### Finding the biaxial strain in the (10-10) plane that gives Ba2PCl (R-3m) a set minimum direct gap

Goal: a minimum direct gap of 1.123 eV ± 0.006 eV for Ba2PCl (R-3m), by varying the biaxial strain in the (10-10) plane. Calculations: PBE, FLEUR MaX-R8.1. Before these calculations, the structures were relaxed using PBEsol. Only the settings -1.5, 0, +1.5 and +3 % are available for runs.

At +1.5 %: 1.141 eV.

Too high, and one run shows no direction, so a second run follows at 0 %: 1.126 eV. The result is close enough to 1.123 eV, so the search is complete after two runs.